The aim here is to find the biaxial strain in the (001) plane at which SiGeN2O (Cm) attains a mean nearest-neighbour distance of 1.6923 Å, to within 0.0005 Å. The mean nearest-neighbour distance is computed with PET-MAD-S 1.6 in UPET. It should be kept in mind that the calculations were restricted to -3.6, -2.4, -1.2 and 0 %.

A first calculation at 0 % gives a value of 1.6961 Å. The current value is too high, and the physics offers a clear guide here: stretching a crystal usually moves its atoms apart. Following this, the search turns to −2.4 %, where the value is 1.6892 Å.

A linear estimate from the last two results places the target near −1.3 %. We therefore run at −1.2 %, the closest available setting, and obtain 1.6925 Å. With the result now inside the tolerance, the search ends. It required three runs in all.